Finding the pressure that gives TiWO5 (I4mm) the wanted lattice parameter c

So here's the problem: for TiWO5 (I4mm), what pressure gives a lattice parameter c of 7.8863 Å, to within 0.0700 Å? We'll work it out with PET-OMAD-S calculations in UPET 0.3.1. The set of possible runs is limited to 0, 4, 8, 12 and 16 GPa.

Our first setting is 12 GPa, and it gives 8.3505 Å.

The current value is too high. It is known that pressure usually shortens the lattice parameters. Following that, the next setting is 16 GPa, with a result of 7.8777 Å. Since this is within the tolerance of the target value, there is no need for another run.